At which biaxial strain in the (001) plane does the minimum direct gap of Ba2GeSnO6 (P4/mmm) reach 0.9 eV, within 0.1 eV? Calculations with rSCAN in VASP answer this. Each candidate setting must come from this list: -1.2, 0, +1.2 and +2.4 %.

The first run, at 0 %, gives 1.1 eV. That is too high, and one run does not show which way to go, so we try +1.2 %. It gives 0.9 eV. This one is within the tolerance, and the search finishes.